The task is set for Ir (fcc). At which biaxial strain in the (001) plane does its basal-plane product of resistivity and mean free path come to 3.64 ×10⁻¹⁶ Ω m², within 0.01 ×10⁻¹⁶ Ω m²? Calculations with PBEsol in the unnamed code are used to answer this. Available settings: -3, -1.5, +1.5 and +3 %. No other settings can be run.

A first run at -1.5 % gives 3.71 ×10⁻¹⁶ Ω m². Too high a value is obtained. One run does not show the direction. A second run is therefore made at +3 %, with 3.60 ×10⁻¹⁶ Ω m².

The last two runs are joined by a straight line. It meets the target at about +1.4 %. At +1.5 %, the nearest setting, 3.64 ×10⁻¹⁶ Ω m² is found. This lies within the tolerance of the target. The search is finished after three runs.